Goal: a band gap of 2.517 eV for SrCaTi2O6 (Amm2), within 0.005 eV, by adjusting the biaxial strain in the (001) plane. All runs use r2SCAN+D3(BJ)-ATM in the unnamed plane-wave code. Calculations can be run at -3, -2, -1 and 0 %, but not at values in between or beyond these.

Starting at 0 %, I get 2.489 eV.

Because the first run, at the end of the range, gave a value that was too low, I could only move in one direction. I chose -1 % and obtained 2.514 eV.

The value is within the tolerance, which completes the search in two runs.